Which of 13 films with (100) faces has an electron affinity of 3.92 eV, within 0.10 eV? We calculate the electron affinity one candidate at a time with PBE in VASP 6.6.1.

The table below lists the band gap for each candidate, as known from earlier calculations.

```
candidate         crystal structure    film  band gap (eV)
Al4GaP5(100)                  I-4m2   3.9 Å           2.20
Al3Ga2InSb6(100)                 C2   6.7 Å           0.36
SrZrO3(100)                    Pnma  11.8 Å           3.62
GeO2(100)                      Pbcn   6.6 Å           1.88
GaAlAs2(100)                  P-4m2   6.1 Å           0.32
Mg3ZnO4(100)                 I4/mmm  10.7 Å           2.27
MgNb2O6(100)                P-42_1m   7.1 Å           2.90
SrI2(100)                      Pnma  18.9 Å           3.84
Cd5Te2Se3(100)                 Imm2   6.8 Å           1.46
Zn2CdO3(100)                 Cmc2_1  15.4 Å           0.72
Na5I2Cl3(100)                  C2/m  18.4 Å           3.55
ScAlO3(100)                    C2/m  10.6 Å           2.85
BaSrZrHfO6(100)                 I-4  11.7 Å           3.64
```

Guiding the search is a trend seen earlier in films with (100) faces, whose members with a larger band gap mostly show a smaller electron affinity.

A first run on SrI2(100) yields 2.43 eV. Too low. Moving to a smaller band gap, we try Al4GaP5(100) (2.20 eV) and get 3.76 eV. A linear estimate based on the last two results gives a band gap of about 2.00 eV. Of the remaining crystals, GeO2(100) is closest at 1.88 eV, and its result is 6.51 eV. In short, no crystal was found for the target of 3.92 eV after three runs. Judging by the results and the search rule, the band gap should lie between 1.88 eV and 2.20 eV, and no candidate left untried lies there. The closest so far is Al4GaP5(100)'s 3.76 eV.